Finding the biaxial strain in the (001) plane that gives Si2GeO6 (C2) a chosen minimum direct gap

In this search, the setting that changes is the biaxial strain in the (001) plane, and the goal is a minimum direct gap of 6.902 eV for Si2GeO6 (C2), within 0.006 eV. All runs use HSE06 in VASP. The crystal structures used here had been relaxed beforehand with a different method, PBEsol. Only the following settings can be computed: -2.4, -1.2, 0, +1.2 and +2.4 %.

Starting at 0 %, the calculation returns 6.918 eV. That is too high, and a single run does not show which way to move, so a second run is made at +2.4 %. It gives 6.853 eV. The target is now enclosed by the results at 0 % and +2.4 %. The next step is +1.2 %, between them, which yields 6.888 eV. No available setting hits the target. The neighbouring settings 0 % and +1.2 % bracket 6.902 eV, yet both results miss it by more than the tolerance allows. The nearest is +1.2 %, which gives 6.888 eV, and a linear estimate between them places the target at roughly +0.6 %.

Taken together, the runs described above look like this, listed in the order they were performed.

\begin{tabular}{lr}
\hline
strain (\%) & minimum direct gap (eV) \\
\hline
0 & 6.918 \\
2.4 & 6.853 \\
1.2 & 6.888 \\
\hline
\end{tabular}